At which strain along [001] under uniaxial stress does the transverse strain of TaW2 (Fmmm) reach −0.45 %, within 0.08 %? We answer this with PBEsol calculations in VASP 6.6.1. Only the settings -2.4, -1.2, +1.2 and +2.4 % are available for runs.

We start at −1.2 % and obtain 0.42 %. The value so far is too high. Since a crystal that is stretched in one direction usually shrinks across it, the search moves to +2.4 %, which gives −0.77 %. The last two runs, joined by a straight line, point to roughly +1.4 %. At +1.2 %, the nearest available setting, the result is −0.40 %. The target of −0.45 % is met within the tolerance, so no further run is needed.